The biaxial strain in the (10-10) plane at which HfGaCo (P-62m) reaches a chosen volume per atom

Using PBEsol as run in VASP, calculations are performed for HfGaCo (P-62m) at several values of the biaxial strain in the (10-10) plane until its volume per atom lies within 0.040 Å³ of 14.195 Å³. It should be kept in mind that the runs are restricted to the settings -4.5, -3, -1.5 and 0 %.

The first calculation, at 0 %, gives 14.662 Å³.

Stretching a crystal usually gives it more volume, as is known from physics. With the current value too high, this fixes the side on which the next setting lies, and −1.5 % was therefore run. Its result was 14.423 Å³.

A linear estimate from the last two points puts the target at roughly −2.9 %. The next run is therefore made at −3 %, the nearest available setting, and gives 14.180 Å³.

This is close enough to the target to end the search, which took three runs in total.